### The pressure at which In2TeS (Ima2) reaches the wanted lattice parameter a

In this part we want to find the pressure at which the lattice parameter a of In2TeS (Ima2) reaches 6.72 Å, within 0.01 Å. To answer this we ran calculations with r2SCAN in GPAW. The calculations could be done at 0, 1, 2, 3 and 4 GPa only.

The first run, at 0 GPa, gives 6.83 Å. Our current value is too high. From physics we expect that pressure usually shortens the lattice parameters. Following that, we chose 1 GPa, and it gave 6.79 Å. A linear estimate based on the last two runs gives about 2.8 GPa. We ran 3 GPa, as close to that as possible, and obtained 6.72 Å. That is within the tolerance, so the search stops here.